Adjustment of the strain along [0001] under uniaxial stress to reach a chosen volume per atom for Cd2SeS (P3m1)

For Cd2SeS (P3m1), we look for the strain along [0001] under uniaxial stress giving a volume per atom of 27.30 Å³, accepting results within 0.01 Å³. The calculations use PET-MAD-S 1.6 in UPET. Only the settings 0, +1, +2 and +3 % are available for runs in this workflow.

A first calculation at 0 % returns 27.03 Å³. At this point the result is too low. It is known that stretching a crystal usually gives it more volume, so the search moves to +2 %, obtaining 27.21 Å³. A straight line through the last two runs reaches the target at about +3.0 %. The nearest available setting is +3 %, which gives 27.30 Å³. As this falls within the tolerance, the search is complete after three runs.